# Finding the right biaxial strain in the (100) plane for a chosen strain normal to the plane in TiPtSi (Pnma)

The aim is to find the biaxial strain in the (100) plane that gives TiPtSi (Pnma) a strain normal to the plane of 1.97 %, within 0.30 %. This is worked out with a series of calculations using MACE-MPA-0 in MACE 0.3.16. Results can be obtained for -2.4, -1.2, +1.2 and +2.4 % and nothing in between.

The search opens at −1.2 %, with a result of 1.30 %.

Physics gives a clear hint here, since a crystal that is stretched in a plane usually gets thinner across it. As the value so far is too low, the next step is −2.4 %, which yields 2.76 %.

Neither −2.4 % nor −1.2 % works. These neighbouring settings give results on either side of the target of 1.97 %, but both fall outside the tolerance. The best we can do is −1.2 %, which gives 1.30 %, while a straight line between the two results crosses the target at about −1.8 %.